This brief records a search for the biaxial strain in the (001) plane that brings the band gap of ZrAl2O5 (Cmcm) to 5.310 eV, to within 0.008 eV, using r2SCAN as implemented in VASP 6.6.1. Only the settings 0, +1, +2 and +3 % are accessible to the calculations.

Starting at 0 %, the value obtained is 5.332 eV. An extreme setting was used for the first run, and the resulting value exceeded the target. The remaining settings all lie on one side of it. Of these, +2 % came next and gave 5.236 eV. Between 0 % and +2 % the target must be crossed, and +1 % is therefore taken next. It returns 5.291 eV. The results for the adjacent settings 0 % and +1 % enclose the target of 5.310 eV, yet both lie outside the tolerance. The search thus ends without a match. The better of the two is +1 %, at 5.291 eV. Linear interpolation between the results indicates a crossing at about +0.5 %.

All runs are summarised in the following table in chronological order.

| strain (%) | band gap (eV) |
|---|---|
| 0 | 5.332 |
| 2 | 5.236 |
| 1 | 5.291 |